Tuning the minimum direct gap of Ge2Sn2Te3Se (single layer) by biaxial strain in its plane

I need the biaxial strain in its plane at which Ge2Sn2Te3Se (single layer) has a minimum direct gap of 0.422 eV, with a tolerance of 0.008 eV. To find it I ran rev-vdW-DF2 calculations in VASP 6.6.1 at several settings. Runs are available only at -0.8, 0, +0.8 and +1.6 %.

Starting point: 0 %, with a result of 0.314 eV. This is below the target, but one run alone does not show the trend. The second run, at -0.8 %, gives 0.264 eV. A linear estimate from the last two points puts the target near +1.73 %. I ran the closest setting, +1.6 %, and got 0.418 eV. The result is within tolerance of the target, so no further runs are needed. Total: three runs.

For reference, I have collected all runs in the table that follows, in the order in which they were made.

| strain (%) | minimum direct gap (eV) |
|---|---|
| 0 | 0.314 |
| -0.8 | 0.264 |
| 1.6 | 0.418 |